Calculations with PET-OMAD-S in UPET 0.3.1 are used to find the biaxial strain in the (001) plane at which ZnF2 (rutile) has a c-axis lattice thermal conductivity at 300 K of 8.68 W/(m K), to within 0.05 W/(m K). No settings other than 0, +1, +2 and +3 % were considered in the runs.

The search is started at 0 %, which gives 8.83 W/(m K). The first run was made at the extreme setting and gave a value that is too high, so only settings on one side remain. The next run, at +1 %, gives 8.69 W/(m K). The target of 8.68 W/(m K) is met within the tolerance, and the search is stopped.